Which of 11 crystals of two elements has a volume per atom of 15.67 Å³, within 0.80 Å³? Candidates are calculated one by one with PBE in the unnamed code.

Candidates with their known mean atomic mass:

```
candidate    structure  mean atomic mass (u)
B2As              C2/m                    32
Cd3Se2           P-3m1                    99
BN                P3m1                    12
Ru3Si           P6_3/m                    83
TiTe2        CdI2 type                   101
AlN2              Pnnm                    18
AgCl       zinc blende                    72
InSb            P6/mmm                   118
SbH2          fluorite                    41
NiRu            P4/mmm                    80
CdF3              Pmmn                    42
```

Earlier results for crystals of two elements show that a higher mean atomic mass mostly comes with a larger volume per atom. This guides the choice of candidate.

1. The first crystal calculated is AgCl, with a volume per atom of 27.80 Å³.
2. Result too high. Next candidate AlN2, mean atomic mass 18 u, lower than before. Result 8.62 Å³.
3. Straight-line estimate for mean atomic mass: 38 u. Of the remaining crystals, SbH2 (41 u) comes closest. Result 12.24 Å³.
4. This lies below the target. A crystal with a higher mean atomic mass is tried next: CdF3, at 42 u. The result is 15.95 Å³.

This crystal is the one the search was looking for.